Finding the pressure that gives SnGeSiC (Pmm2) a chosen Fermi velocity

The question is which pressure brings the Fermi velocity of SnGeSiC (Pmm2) to 9.047 ×10⁵ m/s, within 0.060 ×10⁵ m/s. Runs with PBE+D3 in CP2K are used to find it. Only the settings 0, 4, 8 and 16 GPa are accessible in the calculations.

The initial setting is 0 GPa. It gives 8.200 ×10⁵ m/s. The first run was made at an extreme setting. Its result was too low. This left only the settings on one side as candidates. The next choice was 4 GPa, which gave 8.727 ×10⁵ m/s. Drawing a straight line through the last two points places the target near 6.4 GPa. At 8 GPa, the nearest setting, the result is 9.034 ×10⁵ m/s. The result meets the target of 9.047 ×10⁵ m/s within the tolerance. No further run is needed, and the search ends after three runs.

For reference, the following table gathers the runs in their original order.

```
pressure (GPa)  mean Fermi velocity (×10⁵ m/s)
0                                        8.200
4                                        8.727
8                                        9.034
```